# A chosen density for ZrHfO4 (P-4m2), reached by varying the pressure

The question is at what pressure the density of ZrHfO4 (P-4m2) equals 8.63 g/cm³, give or take 0.03 g/cm³. Each run is a PET-OMat-S calculation in UPET 0.3.1. Keep in mind that runs are restricted to 0, 3, 6, 9 and 12 GPa.

The search begins at 0 GPa, with a result of 8.10 g/cm³.

So far the result is too low. We know that pressure raises the density. That points to 3 GPa, which gives 8.24 g/cm³.

Drawing a straight line through the last two results gives roughly 11.4 GPa. The nearest setting we can use is 12 GPa, and it gives 8.62 g/cm³.

Good enough. The search is finished.